At which biaxial strain in the (100) plane does the mean nearest-neighbour distance of Ti2TaNbB8 (Pmmm) reach 1.9993 Å? A deviation of 0.0020 Å is allowed. The runs use PET-OMat-S in UPET 0.3.1. The settings at which a calculation may be performed are restricted to -1.5, 0, +1.5 and +3 %.

The search begins at 0 %. There the value is 1.9855 Å. So far the result was too low. It is known that stretching a crystal usually moves its atoms apart. That pointed to +3 % as the next setting. The run gave 1.9979 Å. The value is close enough to the target. No further runs are needed.